This search looks for the biaxial strain in the (110) plane that gives LuRu3C (Pm-3m) a density of 11.416 g/cm³. The tolerance is 0.020 g/cm³. Each run uses SevenNet-0 in SevenNet 0.13.0. Settings are fixed in advance. They are -2.4, -1.2, 0, +1.2 and +2.4 %, and runs are possible at these only.

At 0 %, the first calculation gives 11.529 g/cm³. The value so far is too high. It is known that stretching a crystal usually lowers its density. The next setting is therefore +1.2 %. It gives 11.422 g/cm³. This is within the tolerance. The search ends.